Goal: a minimum direct gap of 2.169 eV, within 0.080 eV, among 9 crystals that contain zinc. Method r2SCAN, program GPAW, one crystal per run.

Earlier calculations give the following mean nearest-neighbour distance for the candidates.

| candidate | structure | mean nearest-neighbour distance (Å) |
|---|---|---|
| SrCa3Zn2P4 | Amm2 | 2.48 |
| Mg4ZnO5 | I4/m | 2.10 |
| Zn3HgTe4 | P3m1 | 2.67 |
| Zn3BeTe4 | P3m1 | 2.57 |
| Zn2CdS3 | I-4m2 | 2.37 |
| KZn4As3 | P4/mmm | 2.64 |
| ZnS | wurtzite | 2.33 |
| CdZnS2 | P-4m2 | 2.39 |
| MgZn2Se3 | Imm2 | 2.47 |

Guide for the search: in earlier results for crystals that contain zinc, minimum direct gap mostly falls as mean nearest-neighbour distance rises, a larger mean nearest-neighbour distance going with a smaller minimum direct gap.

Start with KZn4As3: 0.385 eV.

To bring the result up, CdZnS2 is calculated next, with a smaller mean nearest-neighbour distance of 2.39 Å. It gives 1.919 eV.

Below target, so smaller mean nearest-neighbour distance next: Zn2CdS3, mean nearest-neighbour distance 2.37 Å, gives 2.127 eV.

That meets the target of 2.169 eV, so this crystal is the one looked for. Stopped after three runs.